This search looks among 11 crystals that contain indium for a minimum direct gap of 0.6 eV, within 0.1 eV, calculating one candidate at a time with PBE+D4 in CP2K. The crystal structures had been relaxed with PBE before these calculations.

Each candidate's mean atomic mass is known beforehand and shown in the table below.

| candidate | structure | mean atomic mass (u) |
|---|---|---|
| InCu7O4 | C2/m | 52 |
| AlGa2InO6 | Cm | 38 |
| Al2InP3 | P3m1 | 44 |
| Al3GaIn2N6 | Cm | 39 |
| In2S3 | Ia-3 | 65 |
| Al2Ga5InP8 | Cm | 48 |
| AlIn2N3 | Cmc2_1 | 50 |
| Ga3InO6 | Cm | 42 |
| Al2Ga5InN8 | Cm | 39 |
| Al3InN4 | P-43m | 31 |
| Al2GaInO6 | Cm | 33 |

For crystals that contain indium, earlier results indicate that the minimum direct gap is mostly smaller where the mean atomic mass is higher, which informs the choice of candidate.

1. First, Al2GaInO6 is calculated, giving 2.6 eV.
2. Too high. Next comes In2S3, whose mean atomic mass is higher at 65 u, and it gives 0.6 eV.

That value lies within the tolerance, and the search among crystals ends here after two runs.